Searching among sheets that contain lead for a chosen effective electron mass

We look for a crystal with an effective electron mass of 0.42 mₑ, within 0.01 mₑ, among 9 sheets that contain lead. Each candidate is calculated separately with r2SCAN, using GPAW.

Previous calculations supply the band gap of all candidates, as shown in the table below.

```
candidate   band gap (eV)
ZnPbCl6             2.151
Pb8TeSe3S4          1.708
PbCl2               3.458
PbI2                2.918
Pb4TeSeS2           1.573
PbO                 3.184
PbS                 2.103
Pb2SeS              1.825
PbBr2               3.149
```

The search is guided by a trend seen in earlier results for sheets that contain lead, where a larger band gap mostly comes with a larger effective electron mass.

Starting with PbCl2, we obtain 0.44 mₑ.

The value is above the target. The next candidate therefore has a smaller band gap: PbO, at 3.184 eV, gives 0.42 mₑ.

Its result matches the target of 0.42 mₑ within the tolerance, so the search stops after two runs with this crystal.